At which biaxial strain in the (110) plane does the electronic permittivity of AlBN2 (P-4m2) reach 4.836, within 0.004? We answer this with calculations using PBEsol in VASP. We can only run the calculations at the following settings: -1, 0, +1 and +2 %. Values in between are not available.

Our first run is at 0 %. It gives 4.859. Too high. To see which way the value moves, we need a second run, this time at +1 %. It gives 4.889. Following a straight line through the last two runs, the target should be at about -0.8 %. So we try -1 %, the nearest available setting, and get 4.835. This falls within the tolerance, so the search is finished.